Goal: a mean nearest-neighbour distance of 1.895 Å for W2SeO9 (P4/mmm), within 0.001 Å, by tuning the pressure. Calculations: MACE-MPA-0 in MACE. My runs have to be done at one of 0, 1.5, 3 and 4.5 GPa.

First setting tried: 0 GPa. Result: 1.904 Å. The current value is too high, and pressure usually brings the atoms closer together. That points me to 3 GPa, which came out at 1.887 Å. The linear estimate from the last two runs is about 1.6 GPa. I used 1.5 GPa, the closest setting, and got 1.895 Å. This is within tolerance, so the search ends after three runs.